Finding the pressure at which Ba2HfO4 (I4/mmm) reaches the wanted volume per atom

We want to know at which pressure the volume per atom of Ba2HfO4 (I4/mmm) comes to 16.1 Å³, give or take 0.1 Å³. The calculations were done with PBE in Quantum ESPRESSO. Keep in mind that we can run it at 0, 4, 8 and 12 GPa, and at no other setting.

The first setting tried was 4 GPa, and it gave 16.6 Å³. Up to now the value is too high. It is known that pressure lowers the volume per atom. Following that, the search moves on to 8 GPa, where the result is 16.1 Å³. This result is close enough to 16.1 Å³, so no further runs are needed. The search took two runs in total.